Among 10 crystals of space group R-3m that contain copper, we want one whose elastic constant C33 is 361 GPa, within 10 GPa. The elastic constant C33 is calculated for each candidate in turn, with PET-OMat-S in UPET. For each candidate, the volume per atom from earlier calculations is listed below.

| candidate | volume per atom (Å³) |
|---|---|
| Co3Ni3Cu2 | 11.133 |
| AlCuO2 | 10.198 |
| NiCuRu2 | 12.759 |
| In2Ni3Cu3 | 13.590 |
| Cu5Pt2 | 13.160 |
| In2FeCu4W | 14.759 |
| CoNi2Cu2 | 11.151 |
| In2FeCu4Mo | 14.793 |
| CoCu5 | 13.988 |
| CuPdO2 | 11.431 |

The choice is guided by earlier results for crystals of space group R-3m that contain copper, where a larger volume per atom usually came with a lower elastic constant C33.

First up is CoCu5, with an elastic constant C33 of 120 GPa. The result is below target, so a smaller volume per atom is called for. CoNi2Cu2 has 11.151 Å³ and comes out at 315 GPa. The straight line through the two most recent results hits the target at about 10.482 Å³ in volume per atom. Nearest remaining is AlCuO2, at 10.198 Å³, giving 527 GPa. A linear estimate from the last two points lands at about 10.944 Å³ for volume per atom. The closest remaining candidate is Co3Ni3Cu2 (11.133 Å³), which gives 367 GPa. This crystal fits the requirement, which wraps up the search after four runs.